## Finding the pressure that gives HfZn2SnN4 (Pc) a chosen volume per atom

We look for the pressure at which the volume per atom of HfZn2SnN4 (Pc) reaches 12.580 Å³, within 0.060 Å³, using PET-OMat-S in UPET. We can run at 0, 4, 8 and 16 GPa only.

Starting at 0 GPa, the calculation yields 13.826 Å³. Next comes 4 GPa, chosen because pressure lowers the volume per atom and the value so far is too high. This run gives 13.445 Å³.

Linearly, the last two runs point to about 13.1 GPa. Running at 16 GPa, the nearest available, yields 12.564 Å³. This lies within the tolerance of the target, so the search ends after three runs.